On the choice of biaxial strain in the (0001) plane that gives NbReSe2S2 (P-6m2) a desired density of states near the Fermi level

We ask what biaxial strain in the (0001) plane brings the density of states near the Fermi level of NbReSe2S2 (P-6m2) to 0.88 states/eV per atom, allowing a deviation of 0.01 states/eV per atom. The answer is sought through calculations with PBE+D3(BJ) in VASP 6.6.1. Only the settings -3, -1.5, 0, +1.5 and +3 % are open to calculation, which means that the value in question has to be located within this fixed set.

The search opens with a run at 0 %, which gives 0.74 states/eV per atom. The value is below the target, and a single run leaves open which way to go. A further run is therefore made at -3 %, with the result 0.88 states/eV per atom. This lies within the tolerance, and the search ends here.